For SiGeO4 (Cmmm), the biaxial strain in the (100) plane is varied until the strain normal to the plane is within 0.040 % of −0.197 %. All runs use PBE in VASP. The permitted settings are -1, -0.5, +0.5 and +1 %. No other values can be requested.

Starting value: 0.178 % at −0.5 %. Value so far: too high. Physically, a crystal that is stretched in a plane usually gets thinner across it. The search therefore moves to +1 %, with the result −0.345 %. The last two runs, joined by a straight line, give an estimate of +0.58 %. At +0.5 %, the nearest setting available, the result is −0.174 %. This value meets the target within the tolerance, and the search is finished after three runs.